## Identification of a crystal with a specified ionisation energy among films with (100) faces

This section describes a search among 11 films with (100) faces for an ionisation energy of 5.4 eV, with a tolerance of 0.2 eV. Calculations are performed with HSE06@PBE in GPAW 26.7.0, one candidate at a time. Prior to these calculations, all structures were relaxed with r2SCAN. For each candidate, the band gap obtained in earlier calculations is shown below.

```
candidate        crystal structure             film  band gap (eV)
SrCl2(100)                    Pnnm            9.9 Å            6.4
Ga6Sb2AsP3(100)                 C2           12.3 Å            1.4
Cd6TeS5(100)                    C2           12.6 Å            2.0
CO2(100)                  P4_12_12            6.0 Å            6.9
Si3Sn(100)                    C2/m  9.9 Å, H-capped            1.6
CdPb2S3(100)                  Immm            8.0 Å            2.0
CdSeO4(100)                 Pmn2_1            9.9 Å            4.0
AlGa4P5(100)                  Imm2            5.8 Å            1.1
ZrO2(100)                 P4_2/nmc            3.6 Å            5.4
Pb4TeSeS2(100)                C2/m           21.1 Å            1.0
GeO2(100)                   rutile            8.9 Å            4.0
```

Among films with (100) faces, earlier results show that the ionisation energy is mostly higher where the band gap is larger. The candidates are chosen with this in mind. The search starts with CdSeO4(100), which gives 9.2 eV. The last result exceeds the target. A candidate with a smaller band gap is therefore calculated: Pb4TeSeS2(100) (1.0 eV), which yields 5.4 eV. This crystal is therefore accepted as the one looked for, and the search is concluded.